The lattice parameter b of ZnHgS2 (Cm) depends on the share of Hg replaced by Cd. Runs with r2SCAN in VASP are used to find where it comes to 11.960 Å, within 0.002 Å. Runs can only be done at 0, 33.3, 66.7 and 100 %. Nothing in between is available.

The search begins at 33.3 %, with a result of 11.971 Å. This is too high, and a single run does not show which way to go. A second run at 100 % gives 11.952 Å. The linear estimate from the last two runs puts the target near 72 %. We run at 66.7 %, the closest setting, and obtain 11.961 Å. This meets the tolerance, which ends the search after three runs.